Screening crystals of space group C2 by shear modulus

Using PET-OMAD-S in UPET, we work through 10 crystals of space group C2, one at a time, in search of a shear modulus of 31 GPa within 4 GPa. Previous calculations already determine the volume per atom for every candidate, which the table summarises.

<table>
<tr><th>candidate</th><th>volume per atom (Å³)</th></tr>
<tr><td>Si11Ge</td><td>20.23</td></tr>
<tr><td>Al2Ag2Se3S</td><td>23.08</td></tr>
<tr><td>TiTaSi3Ge</td><td>14.48</td></tr>
<tr><td>Al2Ga4AsP2N3</td><td>15.26</td></tr>
<tr><td>TaSi5Ge6</td><td>22.02</td></tr>
<tr><td>Si2GeO6</td><td>13.10</td></tr>
<tr><td>Ta2NbAl2W3</td><td>16.07</td></tr>
<tr><td>Si3GeSnC3</td><td>13.76</td></tr>
<tr><td>Si3Ge3N8</td><td>10.43</td></tr>
<tr><td>In2Cu2Se3S</td><td>23.20</td></tr>
</table>

Among crystals of space group C2, a larger volume per atom mostly goes with a lower shear modulus, according to earlier results. The search uses this to pick the next candidate.

For the first candidate, In2Cu2Se3S, the calculation yields 21 GPa. Since the result is too low, the next candidate has a smaller volume per atom. We choose TaSi5Ge6 (22.02 Å³) and obtain 27 GPa. The result matches the target within the tolerance, which identifies this crystal as the one sought.